To find which of 11 crystals that contain calcium reaches a band gap of 2.69 eV to within 0.20 eV, candidates were calculated in turn using PBE as implemented in Quantum ESPRESSO.

For each candidate, the formation energy had already been calculated. These values are as follows.

| candidate | structure | formation energy (eV/atom) |
|---|---|---|
| CaFeO2 | P4/mmm | −2.0044 |
| CaCuS2 | P4/mmm | −1.0118 |
| CaHfAl2O6 | Imm2 | −3.0825 |
| RbKCa2F6 | Fm-3m | −3.4486 |
| Ba2CaTi3O9 | Amm2 | −3.0905 |
| CaMoPb2O6 | Fm-3m | −1.8154 |
| Ca3PCl3 | Pm-3m | −2.0570 |
| CaSc2ZrO6 | R3 | −3.3964 |
| CaHfO2F2 | R3m | −3.5731 |
| CaMgTeSe | R3m | −1.4005 |
| CaZrAl2O6 | R32 | −3.0310 |

Among crystals that contain calcium, a higher formation energy has in earlier results mostly gone with a smaller band gap, which served as a guide in choosing the next candidate.

1. The search begins with CaFeO2, which gives 0.00 eV.
2. This is too low, so a crystal with a lower formation energy is taken next: Ba2CaTi3O9, with a formation energy of −3.0905 eV/atom. It gives 2.30 eV.
3. A linear estimate from the two latest results places the target near a formation energy of −3.2747 eV/atom. The nearest remaining crystal is CaSc2ZrO6 (−3.3964 eV/atom), which yields 4.32 eV.

The search ended without a match. Taken together, the results and the rule that guided the search place the sought crystal at a formation energy between −3.3964 eV/atom and −3.0905 eV/atom, yet none of the remaining candidates falls within that interval. The closest value obtained was that of Ba2CaTi3O9, at 2.30 eV.